**Tuning the minimum direct gap of KCl (rock salt) by biaxial strain in the (110) plane**

Target: a minimum direct gap of 5.13 eV for KCl (rock salt), within 0.01 eV. Setting: biaxial strain in the (110) plane. Method: PBEsol in FLEUR. Calculations are available only at -2, -1, 0, +1 and +2 %.

The search begins at 0 %, with a result of 5.10 eV. Too low so far. With one run, the way is unclear. We test +2 %, which gives 4.98 eV. The value moved away from the target. We go to the other side, to −1 %, and obtain 5.13 eV. This is within the tolerance of the target, so the search stops.